Using PBEsol in GPAW 26.7.0, we calculate the electron affinity of 8 films that contain phosphorus one by one until one reaches 4.6 eV, within 0.1 eV. All structures were first relaxed with PBE. Only then were the listed properties calculated, with a different method.

The table below lists the band gap of each candidate, taken from earlier calculations.

\begin{tabular}{lrrr}
\hline
candidate & crystal structure & film & band gap (eV) \\
\hline
Ga2PN(11-20) & R3m & 5.3 Å & 0.64 \\
RuP4(001) & P-1 & 11.7 Å & 0.20 \\
GaP(11-20) & – & 8 Å, P at the surface & 1.71 \\
BP(11-20) & wurtzite & 11.2 Å & 0.86 \\
AlGa2As2P(010) & Imm2 & 8.0 Å & 1.06 \\
AlGaSbP(11-20) & R3m & 6.2 Å & 0.15 \\
Ga3InP4(11-20) & P3m1 & 9.9 Å & 1.50 \\
GaInSbP(11-20) & R3m & 4.3 Å & 1.58 \\
\hline
\end{tabular}

Within films that contain phosphorus, the electron affinity has mostly been smaller where the band gap is larger, according to earlier results. This rule, limited to films that contain phosphorus, steers the choice of candidates. We begin with RuP4(001). Its electron affinity comes out as 4.8 eV. That is too high, so the next candidate has a larger band gap: BP(11-20), with 0.86 eV. It gives 4.6 eV. This crystal is the one that was looked for, so the search ends here.